Dependence of the strain normal to the plane of BaMn2As2 (I4/mmm) on biaxial strain in the (001) plane

The biaxial strain in the (001) plane at which the strain normal to the plane of BaMn2As2 (I4/mmm) reaches 0.93 %, within 0.09 %, is sought by calculations with PBEsol in VASP. Runs are restricted to -1, -0.5, +0.5 and +1 %.

The search is started at -0.5 %, where 0.49 % is obtained. Because a crystal that is stretched in a plane usually gets thinner across it, and the value so far is too low, the search was moved to -1 %. A value of 0.94 % was found. The result is close enough to 0.93 %, so the search is ended. In total, two runs were made. Exactly 0.93 % is estimated, by interpolation, to be reached at about -0.989 %.